Among 10 crystals that contain copper, a crystal with a density of 4.555 g/cm³, within 0.300 g/cm³, is sought. Candidates are calculated one after the other with HISS in the unnamed plane-wave code.

The mean atomic mass of each candidate is already known and is listed below.

| candidate | structure | mean atomic mass (u) |
|---|---|---|
| MgCu2SiSe4 | I-42m | 61.92 |
| Y3Zn2Cu | P4/mmm | 76.84 |
| Sr2NiCuSb2 | P-6m2 | 90.17 |
| CoCuAuSn | Pmmm | 109.54 |
| SrCuSeF | P4/nmm | 62.28 |
| CaCuP | P6_3/mmc | 44.87 |
| Cu2Ru | CdI2 type | 76.05 |
| Cd4CuPt | P4/mmm | 118.04 |
| Cd8Cu3Pt | Pm-3m | 107.08 |
| CuAu2 | I4/mmm | 152.50 |

The selection is guided by a trend seen in earlier results for crystals that contain copper: where the mean atomic mass is higher, the density is mostly higher as well.

A first calculation was made for CaCuP, giving 4.027 g/cm³. To bring the result up, a candidate with a higher mean atomic mass is needed. The next calculation is for MgCu2SiSe4, with a mean atomic mass of 61.92 u, and gives 4.666 g/cm³. This is the crystal that was looked for, and no further candidates are examined. In total, two runs were required.